Which of 10 crystals of four elements has a band gap of 4.47 eV within 0.20 eV? Band gap is calculated one candidate at a time with r2SCAN+rVV10 in VASP. Crystal structures relaxed with PBEsol before these calculations. Already known mean atomic mass per candidate:

```
candidate,mean atomic mass (u)
BaCaZr2O6 (Imm2),45.59
YSbTeSe (R3m),104.31
Fe6Si3SnPb2 (P3m1),79.37
Ba2TaGaN4 (P4mm),72.67
Hf2SiSnO8 (Pm),52.65
NiPd3Pt2Si3 (Pm),94.71
InGaZnO4 (R3m),44.85
Co3RuSi3Ge (R3),54.34
RbSO2F (P2_1/m),33.70
Ti2FeSe2S2 (C2/m),53.38
```

Earlier results for crystals of four elements show that a higher mean atomic mass mostly goes with a smaller band gap. This guides the choice of candidates. Starting with NiPd3Pt2Si3: band gap 0.00 eV. Below the target, so a lower mean atomic mass is tried next. InGaZnO4, at 44.85 u, gives 1.67 eV. Since the result falls short, the next pick has a lower mean atomic mass: RbSO2F at 33.70 u, yielding 4.54 eV. This crystal is the one looked for, and the search ends here.